Among 13 sheets that contain selenium, we seek an electron affinity of 4.03 eV, allowing a deviation of 0.06 eV. Calculations with r2SCAN+D3(BJ) in the unnamed code proceed one candidate at a time.

Previous calculations provide the band gap of all candidates, and the following table summarizes them.

| candidate | form | band gap (eV) |
|---|---|---|
| SbSe2 | 2 layers | 1.12 |
| ZrSeS | 2 layers | 0.87 |
| PtSn2Se2S4 | 2 layers | 1.35 |
| ZrHf2Se4S2 | single layer | 1.08 |
| HfTiSe2S2 | 3 layers | 0.31 |
| Hf3Se5S | 2 layers | 0.96 |
| MgPSe3 | 2 layers | 2.47 |
| BiSe2 | 3 layers | 1.09 |
| AgBiP2Se6 | 4 layers | 1.71 |
| AsSe2 | single layer | 2.03 |
| WMoSe2S2 | 5 layers | 1.03 |
| ScSiSe3 | 2 layers | 1.56 |
| Sb4Se3S3 | single layer | 0.73 |

The choice of the next candidate follows a trend seen in earlier results for sheets that contain selenium: a larger band gap mostly comes with a smaller electron affinity.

We take Sb4Se3S3 first and obtain an electron affinity of 4.91 eV.

Too high a value calls for a larger band gap. With 1.56 eV, ScSiSe3 fits, and its calculation yields 4.87 eV.

Since the result exceeds the target, the next candidate has a larger band gap. We take MgPSe3 (2.47 eV) and find 3.78 eV.

A linear estimate from the last two results places the target near a band gap of 2.26 eV. We take AsSe2, the closest of those left at 2.03 eV, and obtain 3.44 eV.

The result for AsSe2 moves away from the target, against the rule of thumb, so the band gap is not all that counts. We continue the search. Since the result falls short of the target, the next candidate has a smaller band gap. We take AgBiP2Se6 (1.71 eV) and find 4.02 eV.

AgBiP2Se6 meets the target with 4.02 eV, after five runs.